# Looking for the share of Cl replaced by Br that gives KCl (CsCl type) the wanted band gap

Goal for KCl (CsCl type): find the share of Cl replaced by Br at which its band gap reaches 4.11 eV, within 0.05 eV. We calculate this with PBEsol in VASP 6.6.1. The available settings are limited to 0, 25, 50, 75 and 100 %, and the answer must be sought among these.

At 100 % the first run comes out at 3.95 eV. First run was at the edge of the available settings, and the value fell short. That leaves only settings on one side to try. Running 75 % next: 4.14 eV. Close enough to 4.11 eV, so we're done. If we interpolate between the runs, the exact value of 4.11 eV falls at about 78.9 %.